The aim of this series of runs is to find the share of Al replaced by Ga at which the density of AlN (zinc blende) reaches 4.7 g/cm³, within 0.1 g/cm³. Each run is a WC calculation in SIESTA. The settings available for runs are 0, 25, 50, 75 and 100 %, and each run uses exactly one of them.

A first calculation at 75 % returns 5.4 g/cm³. This is too high, and a single run does not show which way to move, so a second run is made at 100 %, which gives 6.0 g/cm³. From a straight line through the previous two points, the target should lie at about 46 %. The run at 50 %, the closest setting available, returns 4.7 g/cm³. The result falls within the tolerance around the target 4.7 g/cm³, which ended the search after three runs.